Selecting from crystals of space group Cm a crystal of given maximum zone-centre phonon frequency without LO shift

There are 11 crystals of space group Cm to choose from, and the aim is a maximum zone-centre phonon frequency without LO shift of 685.82 cm⁻¹, within 20.00 cm⁻¹. Each candidate's maximum zone-centre phonon frequency without LO shift is computed separately at the SevenNet-l3i5 level in SevenNet.

Earlier calculations give the volume per atom of each candidate, as listed in the table below.

| candidate | volume per atom (Å³) |
|---|---|
| Al2GaBAs4 | 21.1 |
| Lu2TaPO8 | 11.5 |
| ZrNb3O8 | 14.5 |
| Ge13Sn | 24.5 |
| Al2SiGeO7 | 10.7 |
| BaZr2PbO6 | 15.3 |
| AlGa2As2P | 22.6 |
| Si3GeC2 | 13.6 |
| TaNbAsP | 17.0 |
| MgCd2Cu2HgO6 | 14.5 |
| HfTi2NbO8 | 13.4 |

Among crystals of space group Cm, a larger volume per atom has generally gone together with a lower maximum zone-centre phonon frequency without LO shift in earlier results. The search makes use of this.

We begin with Al2GaBAs4, which gives 535.67 cm⁻¹. As the result falls short of the target, the next candidate should have a smaller volume per atom. TaNbAsP, with 17.0 Å³, yields 353.31 cm⁻¹. With TaNbAsP, the value has moved in the wrong direction, so factors other than the volume per atom must play a part. The search goes on. To raise the result, a candidate with a smaller volume per atom is needed, and Lu2TaPO8 (11.5 Å³) is calculated next, giving 931.32 cm⁻¹. On a linear estimate from the last two results, the target corresponds to a volume per atom of roughly 13.8 Å³. The closest remaining candidate is Si3GeC2, at 13.6 Å³, which yields 701.50 cm⁻¹. This is the crystal that was looked for, and no further candidates need be examined.